This protocol describes a search for the biaxial strain in the (111) plane at which the band gap of Li2O (antifluorite) equals 5.731 eV within 0.001 eV. All runs use r2SCAN in VASP. Each run must use one of the settings -1.2, 0, +1.2 and +2.4 %. Other settings are not available.

Run 1 is made at 0 %. Result: 5.729 eV. That is too low. With one run we cannot tell which way to go, so a second run is made at +1.2 %. It gives 5.650 eV.

The last step took us further from the target. Going to the other side, at -1.2 %, gives 5.734 eV. Since -1.2 % and 0 % are adjacent settings and their results lie on opposite sides of the target of 5.731 eV, the search cannot go further. Neither is close enough. Of the two, 0 % comes nearer, giving 5.729 eV. Drawing a straight line between the two results, the target would lie at about -0.5 %.